# Tuning the density of states near the Fermi level of Fe (bcc) by thickness of a film with (110) faces

Aim: to find the thickness of a film with (110) faces at which the density of states near the Fermi level of Fe (bcc) reaches 0.91 states/eV per atom, within 0.01 states/eV per atom. Method: r2SCAN calculations in VASP. The structures used here come from an earlier relaxation carried out with PBEsol. The protocol allows calculations at 5.9, 7.9, 9.8 and 11.8 Å and at no intermediate or further settings.

At 7.9 Å the first result is 0.88 states/eV per atom. With the result below the target and only one point available, a probe at 5.9 Å follows and yields 0.91 states/eV per atom. The result agrees with the target of 0.91 states/eV per atom to within the tolerance, so the search is complete after two runs.